At which biaxial strain in the (0001) plane does NiPdGe (P3m1) reach a density of states near the Fermi level of 0.54 states/eV per atom, within 0.01 states/eV per atom? We answer this with AM05 calculations in SIESTA 5.4.2. All crystal structures used here come from an earlier relaxation with PBE. The available settings are -1.6, -0.8, 0, +0.8 and +1.6 %, and runs are limited to these.

A first run at 0 % returns 0.51 states/eV per atom. That is too low, and one run does not show which way to go, so a second run follows at +0.8 %. It gives 0.54 states/eV per atom. The target of 0.54 states/eV per atom is thus met within the tolerance after two runs.